**Selection among crystals of space group Pm that contain sulfur by Debye temperature**

The aim is to identify which of 10 crystals of space group Pm that contain sulfur has a Debye temperature of 209.00 K, within 4.00 K. The Debye temperature is calculated for one candidate at a time, using PET-OMat-S in UPET 0.3.1.

The table below lists the previously calculated mean nearest-neighbour distance for each of the candidates.

| candidate | mean nearest-neighbour distance (Å) |
|---|---|
| ZnHg5Se5S | 2.614 |
| Cd5TeSe3S | 2.668 |
| Cd3PbSe2S2 | 2.627 |
| Zn7CdTe4Se2S2 | 2.528 |
| AlGaInTe2S2 | 2.536 |
| Mg3ZnTe2SeS | 2.560 |
| MgZn3Te2SeS | 2.504 |
| Ga4TeSeS2 | 2.414 |
| Cd3HgSe2S2 | 2.605 |
| Sn6Pb2Te2Se5S | 2.803 |

For crystals of space group Pm that contain sulfur, previous results indicate that the Debye temperature is mostly lower where the mean nearest-neighbour distance is larger. The next candidate is chosen on this basis. The search begins with Zn7CdTe4Se2S2. Its Debye temperature is calculated to be 233.72 K. Being above the target, this result points to a crystal with a larger mean nearest-neighbour distance. Cd3HgSe2S2, whose mean nearest-neighbour distance is 2.605 Å, gives 182.79 K. On a linear estimate from the last two results, the target corresponds to a mean nearest-neighbour distance of about 2.565 Å. The candidate nearest to this is Mg3ZnTe2SeS, at 2.560 Å, and the calculation gives 227.60 K. No candidate remains to be evaluated within the expected interval. The results obtained and the selection rule place the mean nearest-neighbour distance of the wanted crystal between 2.560 Å and 2.605 Å, and no untried candidate lies there. The nearest value found was 227.60 K, for Mg3ZnTe2SeS.